Which of 10 crystals of space group P4/mmm has a mean nearest-neighbour distance of 2.1070 Å, within 0.0400 Å? To find out, the mean nearest-neighbour distance is calculated with PBE+U in VASP 6.6.1 for one candidate at a time.

As a guide, the known mean atomic mass of each candidate is collected in the table that follows.

```
candidate	mean atomic mass (u)
Pb2TeS	143.51
Sr3Ti2SnO9	41.42
BaZr2SnO6	53.45
BaTiSO2	49.85
EuPd2As2	102.93
HfTiPb2O6	73.68
Ti2Ge3SnO9	38.42
Ce3ZrO8	53.30
Eu2TeS	115.90
BaHf2SnO6	70.90
```

Among crystals of space group P4/mmm, a higher mean atomic mass has mostly gone together with a larger mean nearest-neighbour distance in earlier results, and the search makes use of this.

1. For EuPd2As2, the first candidate, the calculation gives 2.7295 Å.
2. This is too high, so a crystal with a lower mean atomic mass comes next: BaTiSO2, with 49.85 u. It gives 2.3204 Å.
3. Since the value exceeds the target, the search moves to Ti2Ge3SnO9, whose mean atomic mass of 38.42 u is lower. Its result is 2.1209 Å.

Here the target of 2.1070 Å is met, and the crystal in question has been found after three runs.